Determination of the biaxial strain in the (100) plane that gives ZrTiSe4 (P2/m) a specified in-plane stress

The task is to determine the biaxial strain in the (100) plane at which the in-plane stress of ZrTiSe4 (P2/m) reaches 0.7 GPa, within 0.1 GPa. This is addressed by calculations with LDA in CP2K 2026.2. Only the following settings can be evaluated: -1, -0.5, +0.5 and +1 %.

The first run, at −1 %, gives −1.5 GPa. With the result too low, the next setting is chosen on the side indicated by physics: more stretching needs more tensile stress. The run at +0.5 % returns 0.7 GPa. The result is close enough to the target, and the search stops after two runs.